For Ba2NbBiO6 (P4/mmm), the pressure is varied until the density comes to 7.39 g/cm³ within 0.02 g/cm³. Method: PET-OMAD-S, program: UPET. The available settings are limited to 0, 2, 4 and 6 GPa.

At 0 GPa, 7.17 g/cm³ is obtained.

Because pressure raises the density, and the value obtained so far is too low, the search was moved to 2 GPa. This run gave 7.28 g/cm³.

The last two runs, joined by a straight line, put the target near 4.0 GPa. At 4 GPa, the nearest available setting, 7.40 g/cm³ is obtained.

The result lies within the tolerance of the target, so the search was ended after three runs.